At which share of Li replaced by Na does the Debye temperature of LiCl (rock salt) reach 393.1 K, within 6.0 K? I answer this with PBEsol calculations in Quantum ESPRESSO 7.5. The available settings are 0, 25, 50, 75 and 100 %. I cannot run the calculation at any other value.

The first run, at 100 %, gives 310.2 K. Because the first run, at the end of the range, gave a value that was too low, I could only move in one direction. I chose 50 % and obtained 357.3 K.

Moving the same way again, I run at 25 %, since the last step did not go far enough. The result is 389.8 K. This result is close enough to the target of 393.1 K, and I end the search after three runs.